Using PBEsol in GPAW 26.7.0, we calculate the elastic constant C11 of one candidate after another from 16 crystals that contain calcium until one comes within 8.0 GPa of 106.6 GPa. For each candidate, the formation energy is already known from previous calculations. These values are collected below.

| candidate | structure | formation energy (eV/atom) |
|---|---|---|
| CaHfSO2 | P4/mmm | -2.68 |
| BaCaF4 | R-3m | -3.85 |
| Ca3ZnO4 | Pm-3m | -2.54 |
| CaPbBi2 | P4/mmm | -0.42 |
| Ca2SbCl | P3m1 | -1.49 |
| Ca3PbO | Pm-3m | -1.63 |
| BaCa3O | Pm-3m | -0.81 |
| CaMg2Bi2 | P-3m1 | -0.58 |
| Ca2ZnP2 | I4/mmm | -0.83 |
| CaC2 | I4/mmm | 0.07 |
| CaF2 | fluorite | -3.94 |
| Ca3SbCl3 | Pm-3m | -1.91 |
| CaPbO2 | P-6m2 | -1.88 |
| CaZnSe2 | P3m1 | -1.09 |
| CaLiAlAg | F-43m | -0.16 |
| CaMg2BiAs | P3m1 | -0.72 |

Earlier results for crystals that contain calcium show that those with a higher formation energy mostly have a lower elastic constant C11. This guides the choice of the next candidate.

We start with CaLiAlAg. Its elastic constant C11 is 60.0 GPa. As the result lies below the target, the next choice is Ca2ZnP2, with a lower formation energy of -0.83 eV/atom. It gives 91.9 GPa. From the last two results, a straight line suggests a formation energy of about -1.14 eV/atom. The remaining candidate closest to this is CaZnSe2 (-1.09 eV/atom), giving 55.0 GPa. With CaZnSe2 the value moved in the wrong direction, which shows that formation energy does not decide everything. The search continues. As the result lies below the target, the next choice is CaPbO2, with a lower formation energy of -1.88 eV/atom. It gives 133.8 GPa. The last two results, taken on a straight line, point to a formation energy of about -1.61 eV/atom. We therefore take Ca3PbO, whose formation energy of -1.63 eV/atom is nearest, and obtain 112.0 GPa. This crystal meets the requirement, and the search is complete.